### Selecting from crystals that contain selenium by formation energy

Task: among 9 crystals that contain selenium, find one whose formation energy is −0.283 eV/atom, within 0.040 eV/atom. Candidates are computed one after another. We use PBEsol in VASP 6.6.1. The table below lists the known mean atomic mass of each candidate.

```
candidate      structure  mean atomic mass (u)
Zn4Be2Te2Se3S         Cm                    67
Mg5Se4S             Immm                    47
Mg6Te5Se            P3m1                    72
Sc4MnZnSe8         F-43m                    67
Ca2Mg4Se3S3         P2/m                    43
Be4Se3O            P-43m                    36
Ge4SnSe5             R3m                    80
Ti2VWSe8            Cmm2                    80
Cd2Hg2Te3Se           Pm                   136
```

For crystals that contain selenium, mean atomic masses and formation energies mostly rise together in earlier results. So a higher mean atomic mass points to a higher formation energy. The choice follows this rule.

Ca2Mg4Se3S3 is calculated first. Its formation energy is −1.588 eV/atom. This is too low. So a crystal with a higher mean atomic mass comes next. That is Ge4SnSe5, with a mean atomic mass of 80 u. It gives −0.278 eV/atom. That is the crystal we wanted. The search took two runs.